**Share of Au replaced by Ag required for a target density in Au (P6_3/mmc)**

Target: a density of 18.65 g/cm³ for Au (P6_3/mmc), within 0.40 g/cm³. Variable: share of Au replaced by Ag. Method: PBEsol in SIESTA 5.4.2. The available settings are limited to 0, 25, 50, 75 and 100 %.

The search begins at 50 %, with a result of 14.86 g/cm³. The result falls short of the target, but one point does not fix the direction. Second run at 75 %: 12.78 g/cm³. The last two runs, joined by a straight line, put the target near 4 %. The run at 0 %, the closest setting available, gives 18.91 g/cm³. The result lies within tolerance. Total: three runs.

All runs described above are listed below in the order performed.

```json
[
  {"share replaced (%)": 50, "density (g/cm³)": 14.86},
  {"share replaced (%)": 75, "density (g/cm³)": 12.78},
  {"share replaced (%)": 0, "density (g/cm³)": 18.91}
]
```